Selecting from crystals of space group Pm that contain sulfur by minimum direct gap

The aim is to find, among 11 crystals of space group Pm that contain sulfur, one with a minimum direct gap of 0.815 eV (tolerance 0.080 eV). Candidates are calculated one by one using PBEsol in VASP.

The candidates and their mean nearest-neighbour distances, as obtained in earlier calculations, are as follows:

| candidate | mean nearest-neighbour distance (Å) |
|---|---|
| Rb2Y2S3O | 2.66 |
| ZnCd2HgS4 | 2.43 |
| Zn2Pb6Se5S3 | 2.67 |
| Hg2Pb6Se5S3 | 2.74 |
| Cd2Pb6Se5S3 | 2.91 |
| ZnCd3Se2S2 | 2.47 |
| Ge6Te2Se3S | 2.68 |
| Zn3Cd3Te4S2 | 2.54 |
| Mg3ZnSeS3 | 2.40 |
| Zn3CdSeS3 | 2.36 |
| K2S2ClO4F | 1.89 |

Among crystals of space group Pm that contain sulfur, a larger mean nearest-neighbour distance has mostly gone with a smaller minimum direct gap in earlier results. The search used this as a guide.

A first calculation for Rb2Y2S3O returns 2.124 eV. With the result too high, the next choice is Cd2Pb6Se5S3, which has a larger mean nearest-neighbour distance (2.91 Å). The calculation gives 0.409 eV. On a linear estimate the target corresponds to a mean nearest-neighbour distance of about 2.85 Å. Among those left, Hg2Pb6Se5S3 lies closest with 2.74 Å. Its result is 0.794 eV. As this is close enough to the target of 0.815 eV, no further crystals were examined.